# Mean nearest-neighbour distance of Cu (fcc) as a function of pressure

This search looks for the pressure that gives Cu (fcc) a mean nearest-neighbour distance of 2.5083 Å, with a tolerance of 0.0010 Å. All runs use r2SCAN in the unnamed plane-wave code. The available settings are limited to 0, 1.5, 3 and 4.5 GPa.

The first run, at 0 GPa, gives 2.5297 Å. So far the value was too high. The next setting, 1.5 GPa, lies on the side indicated by the fact that pressure usually brings the atoms closer together. Its result was 2.5221 Å. A linear estimate from the last two results puts the target near 4.2 GPa. The closest setting is 4.5 GPa, which gives 2.5079 Å. The value is close enough to the target, so no further run is needed. The search took three runs.